Which of 11 crystals of space group R-3 has a density of 6.5 g/cm³, within 0.2 g/cm³? To answer this, the density is calculated for one candidate at a time with vdW-DF-C09 in SIESTA.

For all candidates, the mean atomic mass is known already, as listed here.

| candidate | mean atomic mass (u) |
|---|---|
| La2ScAlO6 | 45 |
| Y2ScAlO6 | 35 |
| Na2SnH6O6 | 18 |
| CoPtF6 | 46 |
| Ba2LaTaO6 | 69 |
| NaBrF6 | 27 |
| Li2TaSbO6 | 41 |
| BaBiO3 | 79 |
| VMnB2O6 | 22 |
| Ba2TaBiO6 | 76 |
| Ba2BiSbO6 | 70 |

Among crystals of space group R-3, a higher mean atomic mass has mostly gone with a higher density in earlier results. The choice of candidate follows this.

As a starting point, Ba2LaTaO6 is calculated, giving a density of 7.2 g/cm³.

Because the last result is too high, CoPtF6 is chosen next for its lower mean atomic mass, 46 u. It yields 6.6 g/cm³.

Since its value falls within the tolerance, this crystal is the one sought.